Calculations with PBEsol in GPAW were used to find, among 8 crystals of space group R3, one whose minimum direct gap is 2.3 eV, within 0.1 eV. One candidate was calculated at a time. All structures used here had first been relaxed with LDA. The mean atomic mass is already known for every candidate and is listed below:

| candidate | mean atomic mass (u) |
|---|---|
| Al2GaInSe6 | 71.23 |
| Mg2TiGeO6 | 26.51 |
| ScGaIn2O6 | 44.03 |
| SnPbBi2O6 | 83.99 |
| ScAl5N6 | 21.99 |
| Mg2HfGeO6 | 39.57 |
| Al2GaInO6 | 33.45 |
| La2SnPbO6 | 69.97 |

The candidates were chosen with the help of earlier results for crystals of space group R3, in which a higher mean atomic mass mostly goes together with a smaller minimum direct gap.

For Mg2TiGeO6, the first candidate, the minimum direct gap came out as 3.4 eV.

To bring the result down, ScGaIn2O6 was taken next, as its mean atomic mass of 44.03 u is higher. It gave 2.7 eV.

Too high a result was obtained, and the next candidate, La2SnPbO6, was picked for its higher mean atomic mass of 69.97 u. Its result is 2.7 eV.

The result exceeded the target, and SnPbBi2O6, whose mean atomic mass was 83.99 u, was chosen for its higher mean atomic mass. It gave 2.3 eV.

The tolerance is met, so this is the crystal that was being looked for.